Calculations with HSE06, performed in the unnamed code, are used to locate the strain along [100] under uniaxial stress at which TaCd2N3 (C2/m) has a density of 9.87 g/cm³, within 0.01 g/cm³. Within this study, a crystal can be computed at 0, +0.8, +1.6 and +2.4 % only.

At 0 %, the starting point, the calculation returns 9.91 g/cm³.
It is well established that stretching a crystal usually lowers its density. As the current result was too high, the setting +0.8 % was the sensible next choice, and it returned 9.88 g/cm³.
The value is acceptably close to 9.87 g/cm³, and no further runs are required.